This search looks for the strain along [1-100] under uniaxial stress that gives CoNiRuSi6 (P3m1) a volume per atom of 13.332 Å³. The tolerance is 0.008 Å³. Each run uses PBEsol in the unnamed code. Only -2, -1, 0, +1 and +2 % can be used. Other settings are not available for runs.

The first run is at 0 %. It gives 13.377 Å³.

So far the result is too high. Since stretching a crystal usually gives it more volume, the search moves to −2 %. That run gives 13.299 Å³.

A straight line through the last two runs reaches the target at about −1.2 %. The nearest available setting is −1 %. It gives 13.336 Å³.

This is within the tolerance. The search ends.